The task was to find the shear strain between [110] and [001] at which the mean nearest-neighbour distance of TiNbRu2 (P4/mmm) reached 2.6525 Å, within 0.0020 Å. This was determined with PET-OMat-S calculations in UPET 0.3.1. The available runs covered 0, +1.2, +2.4 and +3.6 %, and nothing in between or beyond.

At +3.6 %, the initial run yielded 2.6379 Å.

The initial setting was at one end of the range, and the result was too low. All remaining candidates lay on one side of it. The next run used +1.2 % and gave 2.6672 Å.

A straight line through the last two runs reached the target at about +2.4 %. The nearest available setting was +2.4 %, which gave 2.6526 Å.

This satisfied the target value, 2.6525 Å, within the tolerance. The search was stopped after three runs.

A complete log of the runs, in order of execution, follows.

| strain (%) | mean nearest-neighbour distance (Å) |
|---|---|
| 3.6 | 2.6379 |
| 1.2 | 2.6672 |
| 2.4 | 2.6526 |